### How to tune the mean nearest-neighbour distance of Pt3TeSe5 (P3m1) through the biaxial strain in the (0001) plane

Our goal is a mean nearest-neighbour distance of 2.5612 Å for Pt3TeSe5 (P3m1), within 0.0020 Å, and the setting we can change is the biaxial strain in the (0001) plane. We find it by running r2SCAN+D3(BJ) calculations in VASP 6.6.1. To answer this, we work with a short list of settings: 0, +0.8, +1.6 and +2.4 %. No other settings can be used for the runs.

To start, we run the calculation at +2.4 %. It gives 2.5653 Å.
At this point the result is too high. Here a basic fact helps us: stretching a crystal usually moves its atoms apart. Following it, we choose +0.8 % for the next run and obtain 2.5505 Å.
The last two runs define a straight line, and that line reaches the target near +1.96 %. The closest setting on offer is +1.6 %. It gives 2.5578 Å.
The search ends without a matching setting. The target of 2.5612 Å lies between the results for +1.6 % and +2.4 %, which are neighbouring settings, but neither result is within the tolerance. The closer of the two is +1.6 %, with 2.5578 Å. A straight line between the two results would reach the target at about +1.96 %.

To keep track of the steps, all runs are collected here in the order they were carried out.

| strain (%) | mean nearest-neighbour distance (Å) |
|---|---|
| 2.4 | 2.5653 |
| 0.8 | 2.5505 |
| 1.6 | 2.5578 |